The goal is a density of 5.99 g/cm³ for Sr2TiSnO6 (Pmm2), within 0.01 g/cm³. We look for the pressure that gives it. The runs use r2SCAN+D3(BJ)-ATM in the unnamed code. There are runs at 0, 2.5, 5 and 7.5 GPa. Those are the only settings we can use.

The search begins at 0 GPa, which gives 5.75 g/cm³. Right now we are too low. From physics, pressure raises the density. So the next run should use 5 GPa. That run gives 5.92 g/cm³. Use the last two points for a linear estimate. That gives about 7.1 GPa. The available setting nearest to it is 7.5 GPa, with 5.99 g/cm³. This meets the target 5.99 g/cm³ within the tolerance. No more runs are needed.